The share of Sr replaced by Ba required for the volume per atom of Sr2ZrO4 (I4/mmm) to reach 16.21 Å³, within a tolerance of 0.07 Å³, is located by a series of r2SCAN runs in VASP. No settings other than 0, 25, 50, 75 and 100 % were available for the calculations.

An initial run at 75 % yields 16.60 Å³. This exceeds the target, and with only one run available the direction of change is unknown. A run at 100 % gives 16.95 Å³.

From a straight line through the two most recent results, the target is expected at about 47 %. At 50 %, the nearest available setting, 16.24 Å³ is obtained. The target of 16.21 Å³ is thus met within the tolerance, and no further runs were required.